# Screening crystals of space group P2 for a given formation energy

Using CP2K with PBE, we calculate the formation energy of 8 crystals of space group P2 one by one until one comes to -0.51 eV/atom, within 0.05 eV/atom. Below is the mean nearest-neighbour distance of each candidate, as obtained in earlier calculations.

| candidate | mean nearest-neighbour distance (Å) |
|---|---|
| SiGeSnSe6 | 2.38 |
| ZrSiSnO6 | 1.78 |
| ZrSnTeS3 | 2.49 |
| TiSn3O8 | 2.01 |
| Cd2WMoO8 | 1.91 |
| ZrTaNbSi6 | 2.61 |
| HfSiGeS6 | 2.20 |
| ZrSiGePbO8 | 1.90 |

Candidates are chosen using a trend seen in earlier results for crystals of space group P2. Those with a larger mean nearest-neighbour distance mostly show a higher formation energy. We begin with TiSn3O8, which gives -1.80 eV/atom. To raise the value, the next candidate has a larger mean nearest-neighbour distance. This is ZrSnTeS3 at 2.49 Å, giving -0.67 eV/atom. A linear estimate from the last two results gives a mean nearest-neighbour distance of about 2.56 Å. The closest remaining candidate is ZrTaNbSi6, at 2.61 Å, which yields -0.54 eV/atom. This is within the tolerance, so this crystal is the one sought.